The task is to find the share of S replaced by Se at which Zn7HgS8 (Pm) has a maximum zone-centre vibration frequency of 466.73 cm⁻¹, within 0.90 cm⁻¹. The calculations use Stillinger-Weber in LAMMPS. The available settings are limited to 0, 12.5, 50, 87.5 and 100 %.

The first run, at 0 %, gives 468.85 cm⁻¹. The first run used a setting at one end of the range. Its value was too high. Only settings on one side remain. The next run uses 50 %. It gives 440.28 cm⁻¹. The runs at 0 % and 50 % bracket the target. The next run is at 12.5 %, which lies between the two. It gives 464.43 cm⁻¹. Neither 0 % nor 12.5 % gives a result within the tolerance. They are neighbours, and 466.73 cm⁻¹ lies between their results. The nearest is 0 %, with 468.85 cm⁻¹. A straight line between the two reaches the target at about 6 %.